# Locating the share of In replaced by Al at which GaIn2As3 (Cm) attains a given lattice parameter b

At which share of In replaced by Al does the lattice parameter b of GaIn2As3 (Cm) come to 8.1539 Å, within 0.0200 Å? This was determined from PBE calculations performed in the unnamed code. Runs are available at 0, 12.5, 62.5, 75 and 100 % and at no other settings.

We began at 0 %, which yielded 8.2188 Å. An extreme setting was used for the first run, and its value exceeded the target. The remaining candidates therefore all lay to one side of it. Moving to 12.5 % gave 8.1614 Å. With this value inside the tolerance, the search was concluded.